Choosing among crystals that contain zirconium to match a set volume per atom

We want to find, among 9 crystals that contain zirconium, one with a volume per atom of 19.9 Å³, give or take 0.2 Å³. Candidates are calculated one after another with r2SCAN in VASP 6.6.1. We already have the mean atomic mass for all the candidates. It is given in the table below.

| candidate | mean atomic mass (u) |
|---|---|
| SrZrTi2O6 (P4/mmm) | 37.06 |
| ZrGeO4 (P-4m2) | 37.98 |
| Zr2Rh (I4/mcm) | 95.12 |
| Ba2Zr3SnO9 (P4/mmm) | 54.07 |
| Li8ZrSnO8 (Amm2) | 21.86 |
| ZrHfSn2O8 (P-1) | 52.93 |
| CaZrO3 (I4/mcm) | 35.86 |
| Zr3AlC2 (P6_3/mmc) | 54.11 |
| Zr2AlB6 (R-3m) | 30.48 |

The choice is guided by earlier results for crystals that contain zirconium, in which candidates with a higher mean atomic mass mostly have a larger volume per atom. A first calculation, for CaZrO3, yields a volume per atom of 13.2 Å³. Too low, then, so we look for a higher mean atomic mass and pick Zr2Rh (95.12 u). The result is 19.9 Å³. The result meets the target of 19.9 Å³, so this is the crystal we wanted.